Calculations with rev-vdW-DF2 in VASP 6.6.1 locate the biaxial strain in the (0001) plane at which the density of TaMo3Se3S5 (P3m1) comes to 6.16 g/cm³, accepting a deviation of 0.01 g/cm³. We compute this quantity only at 0, +1, +2 and +3 %.

The first run, at +2 %, gives 6.06 g/cm³. Because stretching a crystal usually lowers its density and the present value is too low, we choose 0 % as the next setting. It gives 6.25 g/cm³. The straight line through the two most recent points crosses the target at roughly +0.9 %. Running at +1 %, as close as the settings allow, gives 6.16 g/cm³. The result meets the tolerance, and no further runs are needed.